Question: at which pressure does the density of ZrHfGa2P4F2 (Imm2) reach 5.41 g/cm³, within 0.04 g/cm³? Answered by calculations with PET-OMAD-S+D3(BJ) in UPET. Only the following settings are open for runs: 0, 2, 4, 6 and 8 GPa.

First run at 6 GPa: 5.53 g/cm³. With the value too high, 2 GPa is taken next, since pressure raises the density. Obtained: 5.31 g/cm³. The last two runs, joined by a straight line, put the target near 3.8 GPa. At 4 GPa, the nearest setting, the result is 5.42 g/cm³. That meets the target 5.41 g/cm³ within tolerance. Search stopped after three runs.

Below is a list of each run from first to last.

```
pressure (GPa)  density (g/cm³)
6                          5.53
2                          5.31
4                          5.42
```